**Screening crystals that contain hafnium for a given band gap**

A band gap of 2.71 eV, within 0.20 eV, is the target. The 14 candidates are crystals that contain hafnium, and each is calculated individually with PBE in GPAW with local orbitals. The geometries used here come from an earlier relaxation with PBEsol.

The mean atomic mass of each candidate is already known and listed below.

<table>
<tr><th>candidate</th><th>structure</th><th>mean atomic mass (u)</th></tr>
<tr><td>HfGe2SnO8</td><td>I-4</td><td>47.5</td></tr>
<tr><td>SrHfZn3CdSb4</td><td>Pm</td><td>106.2</td></tr>
<tr><td>HfSiGeSnO8</td><td>I-4m2</td><td>43.8</td></tr>
<tr><td>HfSi2GeO8</td><td>I-4m2</td><td>36.3</td></tr>
<tr><td>HfTi2Si3O12</td><td>P1</td><td>30.6</td></tr>
<tr><td>SrZrHfPbO6</td><td>I-4</td><td>66.1</td></tr>
<tr><td>HfTiSi4</td><td>Amm2</td><td>56.4</td></tr>
<tr><td>HfTiGe2O8</td><td>I-4</td><td>41.6</td></tr>
<tr><td>ZrHfGe2O8</td><td>I-4</td><td>45.2</td></tr>
<tr><td>SrHfCd4Sb4</td><td>P2/m</td><td>120.3</td></tr>
<tr><td>SrHfBi2Sb4</td><td>P4/mmm</td><td>146.4</td></tr>
<tr><td>ZrHfN2</td><td>Fdd2</td><td>74.4</td></tr>
<tr><td>HfO2</td><td>I4_1/amd</td><td>70.2</td></tr>
<tr><td>HfTiO4</td><td>C2</td><td>48.4</td></tr>
</table>

Earlier results for crystals that contain hafnium show that those with a higher mean atomic mass mostly have a smaller band gap. This guides the choice of candidates.

The first calculation is for HfTiSi4. It yields a band gap of 0.00 eV. A result that is too low calls for a lower mean atomic mass. The candidate HfTi2Si3O12 has 30.6 u. It yields 4.04 eV. Line through the last two results: mean atomic mass ≈ 39.1 u. Nearest candidate left is HfTiGe2O8 at 41.6 u. It gives 2.61 eV. This value is within the tolerance. The search thus ends after three runs with this crystal.